We want the strain along [010] under uniaxial stress at which Pb3O4 (Pbam) has a minimum direct gap of 1.559 eV. A deviation of up to 0.004 eV is acceptable. The calculations use PBEsol in the unnamed code. Only the settings 0, +1.5, +3 and +4.5 % are open to us.

The starting point is +4.5 %. There the value is 1.448 eV. The first run used an extreme setting. Its value is too low. Only settings on one side remain. The next run uses +3 %. It gives 1.509 eV.

Draw a straight line through the last two results. It meets the target near +1.8 %. We run the nearest setting, +1.5 %, and get 1.559 eV. The result is close enough to 1.559 eV. The search is complete after three runs.